## Selection among crystals of space group Imm2 by effective hole mass

Among 12 crystals of space group Imm2, one with an effective hole mass of 1.81 mₑ, within 0.07 mₑ, is sought. Calculations use PBEsol in VASP, one candidate per run.

Band gap for each candidate, from earlier calculations:

```
candidate      band gap (eV)
Al3GaInP5               1.28
Al3GaInAs5              0.90
Ga2InAsP2               0.68
Mg5ZnHg2Se4S4           1.26
Zn3Se2S                 1.43
BaSi6N8                 3.18
CsRbO2                  1.75
Si3Ge7                  0.41
Al3GaInSb5              0.57
Al3B2As3P2              0.31
Al3In2P5                1.46
Al2InSb3                0.80
```

For crystals of space group Imm2, earlier results show that those with a larger band gap mostly have a larger effective hole mass. The next candidate is chosen on this basis. Candidate 1: Al3In2P5. Result: 0.29 mₑ. The last value is too low. Moving to a larger band gap, the next candidate is BaSi6N8, with 3.18 eV. It gives 1.76 mₑ. This is the crystal sought, and the search ends.